The question was which of 12 crystals of four elements would give a minimum direct gap of 1.871 eV, with a tolerance of 0.100 eV. Candidates were calculated one after the other with r2SCAN in the unnamed code. The known mean atomic mass of each candidate is given below.

```
candidate   structure  mean atomic mass (u)
ScAlGa2O6        C2/m                    31
LiYRhSb         F-43m                    80
Mg2ZnCdO4        P3m1                    36
K2TaNbO6        Fm-3m                    45
BaCaTi2O6        Pmm2                    37
ZrSi3Ge2N8         Cc                    31
LiLuRhSb        F-43m                   102
SnPb4TeSe4        R3m                   139
La2ZrPbO6         R32                    67
ZnBeTeSe         Pmm2                    70
ScGaB2O6          R-3                    23
Al6SbAsP4        C222                    40
```

For crystals of four elements, earlier results had shown that the mean atomic mass and the minimum direct gap mostly moved in opposite directions, with a higher mean atomic mass giving a smaller minimum direct gap. We relied on this when choosing. The calculation for the first candidate, K2TaNbO6, gave 2.243 eV. Because the last result was too high, La2ZrPbO6, with a higher mean atomic mass of 67 u, was calculated next and gave 2.095 eV. From the last two results, a linear estimate pointed to a mean atomic mass of about 100 u. Among the remaining candidates, LiLuRhSb was closest, with 102 u, and its result was 1.060 eV. Since the value was too low, the next candidate had a lower mean atomic mass. This was LiYRhSb, with a mean atomic mass of 80 u, and it gave 1.158 eV. That was too low, so a crystal with a lower mean atomic mass came next: ZnBeTeSe, whose mean atomic mass was 70 u. It gave 1.931 eV. With this result close enough to 1.871 eV, the search among the crystals was complete.